Screening films that contain lead by work function

Goal: among 14 films that contain lead, one with a work function of 4.691 eV, within 0.090 eV. The work function is calculated per candidate with LDA in GPAW. Known values of the mean nearest-neighbour distance from earlier calculations are given for all candidates in the table below.

| candidate | crystal structure | film | mean nearest-neighbour distance (Å) |
|---|---|---|---|
| InTl3Pb2(11-20) | – | 10 Å, In at the surface | 3.221 |
| Pb3SeS2(11-20) | P-3m1 | 6.3 Å | 2.856 |
| Tl3Pb(0001) | P6_3/mmc | 11.2 Å | 3.317 |
| TlPb(11-20) | R-3m | 8.6 Å | 3.265 |
| Tl3CdPb2(11-20) | – | 10 Å, Cd at the surface | 3.160 |
| Cd2Pb3S5(001) | – | 15 Å, Cd at the surface | 2.721 |
| Na3Pb2(010) | Cmmm | 5.3 Å | 3.169 |
| Tl3SnPb2(11-20) | – | 10 Å, Sn at the surface | 3.220 |
| TaPbSe2(11-20) | P-6m2 | 10.2 Å | 2.626 |
| GePbTe2(100) | – | 12 Å, Pb at the surface | 2.933 |
| Zn2Pb3S5(001) | – | 15 Å, Zn at the surface | 2.580 |
| Pb2TeSe(11-20) | R-3m | 6.6 Å | 2.981 |
| BaPb3(0001) | R-3m | 5.7 Å | 3.268 |
| PbSe(110) | rock salt | 10.7 Å | 2.913 |

Within films that contain lead, earlier results show that the work function is mostly smaller when the mean nearest-neighbour distance is larger. Candidates are chosen with this in mind. The search begins with Tl3Pb(0001), which gives 4.035 eV. This is too low, so the next candidate has a smaller mean nearest-neighbour distance: Tl3CdPb2(11-20), with 3.160 Å. It gives 4.159 eV. The value is too low. Pb2TeSe(11-20), with a smaller mean nearest-neighbour distance of 2.981 Å, comes next and gives 4.674 eV. The result for Pb2TeSe(11-20) is 4.674 eV. This meets the target, and the search is complete.